**Adjusting the strain along [1-100] under uniaxial stress to obtain a chosen mean nearest-neighbour distance for Ti6AlSiC4 (P-6m2)**

This study searches for the strain along [1-100] under uniaxial stress that brings the mean nearest-neighbour distance of Ti6AlSiC4 (P-6m2) to 2.2235 Å, to within 0.0002 Å, using PET-OMat-S calculations in UPET. Only the settings -1, 0, +1 and +2 % were available for the runs.

The first run, at +2 %, gives 2.2242 Å.

At this point the result is too high. It is known that stretching a crystal usually moves its atoms apart. This points the search toward 0 %, where the value is 2.2234 Å.

This meets the target of 2.2235 Å within the tolerance, so the search stops after two runs.

An interpolation between the calculated points places the exact value of 2.2235 Å at about +0.25 %.